Which of 11 crystals of space group Cm that contain phosphorus reaches a minimum direct gap of 0.801 eV, within 0.060 eV? To answer this, the minimum direct gap is calculated with LDA in SIESTA, one candidate after another. The formation energy of each candidate, known from earlier calculations, is listed in the following table.

| candidate | formation energy (eV/atom) |
|---|---|
| AlGa5As2P4 | -0.41 |
| Ga4SbAsP2 | -0.28 |
| AlIn2AsP2 | -0.33 |
| AlGa3P4 | -0.44 |
| Al2In4Sb3P3 | -0.17 |
| Ga5As3P2 | -0.35 |
| Al2In4As3P3 | -0.32 |
| Ga4As3P | -0.33 |
| AlB2PN2 | -0.76 |
| Al5As3P2 | -0.53 |
| Al2Ga2InP5 | -0.43 |

Among crystals of space group Cm that contain phosphorus, a higher formation energy has mostly gone together with a smaller minimum direct gap in earlier results, which provides a guide for the search. The search begins with AlIn2AsP2, whose minimum direct gap comes out as 1.000 eV. Because the value exceeds the target, Al2In4As3P3 is tried next, since its formation energy of -0.32 eV/atom is higher. It returns 0.800 eV. This crystal is therefore the one that was sought, and the search ends here.